**Which biaxial strain in the (0001) plane yields the wanted minimum direct gap in Zn2SeS (P3m1)**

At what biaxial strain in the (0001) plane does the minimum direct gap of Zn2SeS (P3m1) reach 2.363 eV, within 0.004 eV? Calculations with HSE06@PBE in GPAW 26.7.0 answer this. Before these calculations, each structure was relaxed with PBE. The choice of setting is limited to -1.5, 0, +1.5 and +3 %.

At 0 %, the result is 2.392 eV. That is too high. One run does not show which way to go, so we try -1.5 %. This gives 2.395 eV.

The value moved away from the target. The next run is at +1.5 %, on the other side. It gives 2.361 eV. This meets the target, 2.363 eV, within the tolerance. The search took three runs. By interpolation, the exact target of 2.363 eV lies at about +1.40 %.